Here I determine the share of Se replaced by Te at which Ga2Se3 (Cc) reaches a lattice parameter c of 6.9462 Å, within 0.0300 Å, by calculation with HSE06 in VASP 6.6.1. For the calculations, I am limited to 0, 33.3, 66.7, 83.3 and 100 %.

I start at 100 %, which gives 7.2419 Å. Starting from the extreme setting gave a value that is too high, so I move inward to 66.7 %. The result is 7.1879 Å. Since the last step helped but did not reach the target, I go further, to 0 %. The result is 6.6975 Å. I draw a straight line through the last two results. It meets the target near 34 %, so I run at 33.3 %, the closest setting, and get 6.9429 Å. I am now within the tolerance of the target and stop after four runs.

The table below lists every run I made, in the order I made them.

```
share replaced (%)   c (Å)
100                 7.2419
66.7                7.1879
0                   6.6975
33.3                6.9429
```